Search over pressure for a chosen Fermi velocity of La (bcc)

The Fermi velocity of La (bcc) depends on the pressure. The aim is a value of 2.96 ×10⁵ m/s, within 0.02 ×10⁵ m/s. The runs use LDA in Elk 10.4.9. A prior relaxation with r2SCAN provided the structures for these calculations. Calculations are available only at 0, 1, 2 and 4 GPa.

At 0 GPa, the first run gives 2.76 ×10⁵ m/s. The first run used an extreme setting. Its value was too low. Only settings on one side remain. The next run uses 2 GPa. It gives 2.97 ×10⁵ m/s.

The target of 2.96 ×10⁵ m/s is reached within the tolerance. The search ends after two runs. The runs interpolate to about 1.90 GPa for a value of exactly 2.96 ×10⁵ m/s.